Among 11 crystals of space group Cm that contain nitrogen, we are looking for one whose volume per atom is 22.1 Å³, to within 0.4 Å³. Each candidate is calculated in turn with PBE+D3(BJ) in CP2K.

The following table gives the known mean atomic mass for every candidate.

```
candidate,mean atomic mass (u)
InB5PN5,22
GaB3As2N2,35
AlB3N4,14
Al3Ga2InN6,35
Al3In2As4N,62
GaB3P2N2,24
GaB5PN5,19
GaB3Sb2N2,47
Ga2PN,46
In5AsP3N,76
Al4GaInN6,31
```

Earlier results show that, for crystals of space group Cm that contain nitrogen, the volume per atom is mostly larger where the mean atomic mass is higher. This is the rule we use to pick candidates. We begin with GaB5PN5, which gives 12.0 Å³. That is too low, so next we take a crystal with a higher mean atomic mass: Al3In2As4N, whose mean atomic mass is 62 u. It gives 22.1 Å³. This crystal matches the target of 22.1 Å³, so the search ends after two runs.